Among 10 crystals that contain magnesium, a crystal is sought whose band gap equals 3.74 eV, within 0.10 eV. Each candidate is calculated in turn with revPBE in GPAW 26.7.0. The calculations start from structures previously relaxed with LDA.

Each candidate's mean atomic mass, known beforehand, is given in the following table.

```
candidate    structure  mean atomic mass (u)
Mg2SiGeN4           Pc                  25.7
MgSiN2          Pna2_1                  20.1
MgGeN2          Pna2_1                  31.2
MgZn2CdO4       P4/mmm                  41.4
Mg2CdO3          P-3m1                  34.8
LaMg2Cu9      P6_3/mmc                  63.3
Mg3Cd4HgS8          Pm                  61.2
Mg3Cd4HgTe8         Pm                 109.0
CeMg2Cu9      P6_3/mmc                  63.4
Mg3Cd4HgSe8         Pm                  84.7
```

Guided by earlier results for crystals that contain magnesium, in which a higher mean atomic mass mostly came with a smaller band gap, the search picks its candidates accordingly.

Calculation begins with Mg3Cd4HgSe8, which gives 1.08 eV.

Too low a result leads to Mg2CdO3, a candidate with a lower mean atomic mass (34.8 u). The calculation gives 2.36 eV.

Because the last result is too low, MgSiN2 is chosen next for its lower mean atomic mass, 20.1 u. It yields 4.34 eV.

According to a linear estimate from the last two results, the target corresponds to a mean atomic mass of about 24.6 u. The nearest remaining candidate is Mg2SiGeN4, at 25.7 u, which yields 3.70 eV.

This crystal is therefore the one sought, and the search ends.